## Solving for biaxial strain in the (001) plane: the Fermi velocity of CoNiB2 (Amm2)

We look for the biaxial strain in the (001) plane that brings the Fermi velocity of CoNiB2 (Amm2) to 3.41 ×10⁵ m/s within 0.02 ×10⁵ m/s, using PBEsol in Quantum ESPRESSO. The set of possible settings consists of -3, -1.5, 0, +1.5 and +3 % and nothing in between.

A first run at +1.5 % returns 3.27 ×10⁵ m/s.

The result lies below the target. To find the direction, we run at 0 %, which yields 3.40 ×10⁵ m/s.

With this run the target 3.41 ×10⁵ m/s is met within the tolerance. The search is complete after two runs.